How to set the isotropic strain so that Si (diamond) reaches a chosen volume per atom

We want the isotropic strain at which Si (diamond) has a volume per atom of 19.25 Å³, give or take 0.04 Å³. The runs below use PBEsol in the unnamed plane-wave code. Only the following settings are available for the runs: -1.34, -1.19, 0 and +1.76 %.

The run at -1.19 % is the starting point, and it yields 19.35 Å³. At this point the result is too high. The physics helps here: a stretched lattice has more volume per atom. So -1.34 % is the sensible next step, and it returns 19.26 Å³. The result is within the tolerance around the target, which ends the search after two runs.